We look for the biaxial strain in the (10-10) plane that brings the strain normal to the plane of Sb (R-3m) to -0.8 % within 0.2 %, calculating with PBEsol in Quantum ESPRESSO. Calculations are available only at the following settings: -2, -1, +1 and +2 %.

Run 1 is made at -2 %. It gives 1.7 %. Because a crystal that is stretched in a plane usually gets thinner across it, a result that is too high tells us which side to search next. The protocol takes -1 % and obtains 0.9 %. Assuming a straight-line dependence through the last two runs, the target would be met at about +1.1 %. At +1 %, the nearest available setting, the result is -0.7 %. This value satisfies the tolerance, so the protocol stops at this point.